Search over pressure for the target volume per atom of HfPbO3 (cubic perovskite)

This search looks for the pressure at which the volume per atom of HfPbO3 (cubic perovskite) comes to 14.130 Å³, within 0.020 Å³, using CHGNet 0.3.0 in the chgnet package. The available runs cover 0, 2, 4 and 6 GPa and no other settings.

The first run, at 0 GPa, gives 14.335 Å³. The value so far is too high. Since pressure lowers the volume per atom, the search moves to 2 GPa, which gives 14.181 Å³. The direction is right, the step too small. A run further on, at 4 GPa, yields 14.057 Å³. Between 2 GPa and 4 GPa there is no further setting, and the target of 14.130 Å³ sits between their results. Neither is within the tolerance. The search reports 2 GPa as the closest, at 14.181 Å³, and estimates by a straight line that the target lies near 2.8 GPa.